Among crystals that contain calcium: a crystal with a specified band gap

Target: a band gap of 10.92 eV, within 0.20 eV, among 10 crystals that contain calcium. Each candidate is calculated in turn using G0W0@PBE in ABINIT. Structures come from an earlier relaxation with LDA. Known values of mean atomic mass for all candidates are as follows.

```
candidate                  mean atomic mass (u)
CaZnO2 (P3m1)                             34.36
CaTiO3 (P4mm)                             27.19
BaCa2As2 (P-3m1)                          73.47
BaCa2Sb2 (P-3m1)                          92.20
CaLiBi (half-Heusler)                     85.33
CaO (rock salt)                           28.04
CaSnO3 (R3m)                              41.36
CaF2 (fluorite)                           26.02
BaCa2Bi2 (P-3m1)                         127.09
CsCaH3 (cubic perovskite)                 35.20
```

Among crystals that contain calcium, a higher mean atomic mass has mostly gone with a smaller band gap in earlier results. The choice follows this. The search starts with BaCa2Bi2, which gives 1.65 eV. The last result is too low, so a crystal with a lower mean atomic mass comes next: CaF2, at 26.02 u. It gives 10.97 eV. That matches the target of 10.92 eV within the tolerance, so this is the crystal looked for, found after two runs.